The question here is at which biaxial strain in the (001) plane the volume per atom of LuBi2ClO4 (P4/mmm) reaches 16.462 Å³, within 0.020 Å³, and we answer it with PBE calculations in VASP 6.6.1. What we have to work with is a fixed set of settings, namely -1.5, -1, -0.5 and 0 %.

Beginning at -0.5 %, the result is 16.679 Å³. What we have so far is too high. Physics helps here: stretching a crystal usually gives it more volume. Following that, the next setting is -1.5 %, and it gives 16.460 Å³. That is close enough, and with two runs made the search is finished.